**Determining the share of In replaced by Al needed for a given mean nearest-neighbour distance of In3P2N (Pm)**

The task is to find the share of In replaced by Al at which In3P2N (Pm) has a mean nearest-neighbour distance of 2.1060 Å, allowing a deviation of 0.0050 Å. To do so, we perform calculations with PBEsol in Quantum ESPRESSO 7.5. The calculations can be carried out only at the following settings: 0, 33.3, 66.7, 83.3 and 100 %.

We begin at 33.3 % and obtain 2.2285 Å.

The value is above the target, but one run alone does not show which way to move. A second run at 83.3 % yields 2.1154 Å.

The direction was correct, but the target has not yet been reached. Continuing to 100 %, we obtain 2.0921 Å.

No available setting gives a result within the tolerance. The neighbouring settings 83.3 % and 100 % give results on either side of the target of 2.1060 Å, yet both miss it. Of these, 83.3 % comes closest, with 2.1154 Å. Interpolating linearly between them, we would expect the target at about 90 %.